## Search for a target maximum zone-centre phonon frequency without LO shift among crystals that contain silver

Which of 12 crystals that contain silver has a maximum zone-centre phonon frequency without LO shift of 547 cm⁻¹, within 10 cm⁻¹? To answer this, the maximum zone-centre phonon frequency without LO shift is calculated for one candidate at a time with LDA in SIESTA 5.4.2. Known values of the mean atomic mass for all candidates appear in the table below.

\begin{tabular}{lr}
\hline
candidate & mean atomic mass (u) \\
\hline
NiAg2Sn (Heusler) & 98.29 \\
InAgAu3 (P3m1) & 162.72 \\
Ag2ICl (P3m1) & 94.52 \\
KAg2Cl3 (Immm) & 60.20 \\
LiAgSnN2 (P-4m2) & 52.31 \\
Ti2Ag (I4/mmm) & 67.87 \\
LiAl2AgTe4 (I-4) & 84.90 \\
LiAgPtSn (F-43m) & 107.15 \\
LiAg (I4\_1/amd) & 57.41 \\
AgNbO3 (cubic perovskite) & 49.75 \\
AgAuO2 (R-3m) & 84.21 \\
InAg3 (Cu3Au type) & 109.61 \\
\hline
\end{tabular}

Guided by earlier results for crystals that contain silver, in which a higher mean atomic mass mostly came with a lower maximum zone-centre phonon frequency without LO shift, the search picks its candidates accordingly.

The first candidate is LiAg, with a calculated maximum zone-centre phonon frequency without LO shift of 401 cm⁻¹. Too low a result leads to AgNbO3, a candidate with a lower mean atomic mass (49.75 u). The calculation gives 548 cm⁻¹. This crystal is therefore the one sought, and the search ends.